## Determination of the biaxial strain in the (001) plane at which Sr2MgWO6 (I4/m) attains a target mean nearest-neighbour distance

The aim was to find the biaxial strain in the (001) plane for which the mean nearest-neighbour distance of Sr2MgWO6 (I4/m) equals 2.0721 Å to within 0.0006 Å. To this end, r2SCAN calculations were run with the unnamed code. Calculations can be performed only at the following settings: -1, 0, +1 and +2 %.

The search was started at +1 %. The result was 2.0740 Å. So far the result is too high. It is known that stretching a crystal usually moves its atoms apart. Accordingly, -1 % is chosen as the next setting, and 2.0640 Å is obtained.

Since the target is bracketed by the runs at -1 % and +1 %, 0 % was chosen as an intermediate setting. It yielded 2.0718 Å. The tolerance is met, and the search is concluded with three runs in total. The setting at which exactly 2.0721 Å would be obtained is estimated by interpolation at about +0.14 %.